# A search among crystals that contain nitrogen for a chosen density

Of 9 crystals that contain nitrogen, the aim was to identify one with a density of 10.050 g/cm³, to within 0.300 g/cm³. The density was obtained with r2SCAN in VASP, candidate by candidate. The search made use of the mean atomic mass, known for every candidate, as listed in the following table.

<table>
<tr><th>candidate</th><th>structure</th><th>mean atomic mass (u)</th></tr>
<tr><td>Ti4VN5</td><td>Immm</td><td>31.2</td></tr>
<tr><td>LuN</td><td>rock salt</td><td>94.5</td></tr>
<tr><td>Sc2GaInN4</td><td>Cm</td><td>41.3</td></tr>
<tr><td>ScAlBN3</td><td>P3m1</td><td>20.8</td></tr>
<tr><td>NdN</td><td>rock salt</td><td>79.1</td></tr>
<tr><td>TaNbN2</td><td>Pc</td><td>75.5</td></tr>
<tr><td>AlIn7N8</td><td>Pm</td><td>58.9</td></tr>
<tr><td>TaNbVN3</td><td>P-6m2</td><td>61.1</td></tr>
<tr><td>GaBAsN</td><td>Pmm2</td><td>42.4</td></tr>
</table>

Among crystals that contain nitrogen, earlier results had shown that a higher mean atomic mass was mostly accompanied by a higher density. I used this to choose the next candidate.

The first candidate was ScAlBN3, whose density came out as 3.375 g/cm³. The result was too low. A candidate with a higher mean atomic mass was therefore chosen, TaNbN2 at 75.5 u, and it gave 11.556 g/cm³. A straight line through the last two results gave about 65.4 u for the mean atomic mass at the target. The candidate left closest to this was TaNbVN3, at 61.1 u, and it gave 10.013 g/cm³. This crystal therefore matched the target of 10.050 g/cm³, and the search was complete after three runs.